A crystal with a chosen Young's modulus among crystals of space group P31m

Task: among 15 crystals of space group P31m, find one with a Young's modulus of 345.3 GPa, within 9.0 GPa. Method: PBEsol. Program: the unnamed code. One candidate per run. Earlier calculations give the mean nearest-neighbour distance of each candidate. The table lists them.

```
candidate    mean nearest-neighbour distance (Å)
In6As5N                                    2.432
AlGa2In3As6                                2.501
Be5CdTe6                                   2.453
Si9GeSn2                                   2.398
Si3Ge2PbC6                                 1.933
Al6AsN5                                    1.939
Si3GePb2C6                                 1.954
Si9Ge2Sn                                   2.384
GaB5P6                                     1.994
AlGa2In3P6                                 2.407
Al2GaIn3N6                                 1.960
ScIn5N6                                    2.128
AlGa2In3N6                                 1.969
Sc6AsN5                                    2.120
MgZn5Te3S3                                 2.424
```

Earlier data on crystals of space group P31m: mean nearest-neighbour distance and Young's modulus mostly move in opposite directions. So a larger mean nearest-neighbour distance points to a lower Young's modulus. This guides the selection.

Be5CdTe6 is calculated first. The Young's modulus is 83.2 GPa. The last result is too low, so the search moves to a smaller mean nearest-neighbour distance. Si3Ge2PbC6 (1.933 Å) gives 339.9 GPa. It matches 345.3 GPa within the tolerance. The search ends with this crystal.